Using BLYP in SIESTA, we calculate the formation energy of candidates from a set of 13 crystals of space group P4/mmm, one at a time, until one lies within 0.100 eV/atom of -1.584 eV/atom.

We start from the mean nearest-neighbour distance of each candidate, which earlier calculations provide. The table shows the values.

| candidate | mean nearest-neighbour distance (Å) |
|---|---|
| Sc2PBr3 | 2.7022 |
| SrCoO2 | 2.1374 |
| Ca2LaNbO6 | 2.2836 |
| Ca2NbSbO6 | 2.2335 |
| SrCaCo2O4 | 2.1115 |
| Ba2ZrTiO6 | 2.2279 |
| Sc2PI3 | 2.8839 |
| La2ZnPt | 3.2490 |
| Ca2TaBiO6 | 2.2479 |
| HfWO4 | 2.1842 |
| YSc2P3 | 2.7181 |
| La2ZnAu | 3.3125 |
| Sr2TiNbO6 | 2.1867 |

Earlier results for crystals of space group P4/mmm show that those with a larger mean nearest-neighbour distance mostly have a higher formation energy. We use this to guide the choice.

1. The first candidate is Sc2PI3, and its formation energy comes out as -1.073 eV/atom.
2. To bring the result down, we choose Sc2PBr3, whose mean nearest-neighbour distance of 2.7022 Å is smaller. Its result is -1.517 eV/atom.

That matches the target within the tolerance, and the search ends with this crystal.